### Finding the biaxial strain in its plane that gives WSeS (single layer) a wanted mean nearest-neighbour distance

The question here concerns WSeS (single layer): what biaxial strain in its plane brings its mean nearest-neighbour distance to 2.4642 Å, give or take 0.0020 Å? Calculations with r2SCAN, carried out in VASP, provide the answer. The settings available for the runs are limited to -2.4, -1.2, 0, +1.2 and +2.4 %.

The first run, at 0 %, gives 2.4548 Å. The result up to this point is too low. It is known that stretching a crystal usually moves its atoms apart, so the setting has to be shifted accordingly, and with +1.2 % the calculation gives 2.4636 Å. That is within the tolerance around the target of 2.4642 Å, which brings the search to an end.